Choosing the share of Al replaced by In at which AlBN2 (Cm) attains a required band gap

This section looks for the share of Al replaced by In at which the band gap of AlBN2 (Cm) comes to 3.65 eV (to within 0.10 eV). The calculations use HSE06@PBE in GPAW 26.7.0. Before these calculations, the structures were relaxed with PBEsol. A run may be requested at 0, 33.3, 66.7 and 100 %, but not at any other setting.

Starting at 0 %, we obtain 4.29 eV.
With the first setting already at the limit of the range and its result too high, every remaining candidate lies on one side. Next in line is 66.7 %, with a result of 2.35 eV.
A straight line through the last two runs reaches the target at about 22 %. The nearest available setting is 33.3 %, which gives 3.65 eV.
That is close enough to the target to count, and the search ends here.